Here the task is to find the biaxial strain in the (001) plane that brings the mean nearest-neighbour distance of TiPdSi2 (Pmn2_1) to 2.4710 Å, with a tolerance of 0.0040 Å. The runs are done with PBE in VASP 6.6.1. Runs are possible at -4.5, -3, -1.5 and 0 %, and at no other settings.

My first calculation is at -1.5 %. It gives 2.5246 Å. The current result is too high. I use the fact that stretching a crystal usually moves its atoms apart, so -4.5 % is the natural next step. It gives 2.4696 Å. That is within the tolerance, so I stop here.